For Tl2BiSbTe4 (C2/m), the strain along [100] under uniaxial stress is varied until the minimum direct gap is within 0.01 eV of 0.31 eV. All runs use PBE in FLEUR. No runs are provided outside the set -0.75, 0, +0.75 and +1.5 %.

Run 1: 0 %, result 0.28 eV. Too low. To find the direction, the next run is made at +0.75 %, giving 0.31 eV. This value meets the target within the tolerance, and the search is finished after two runs.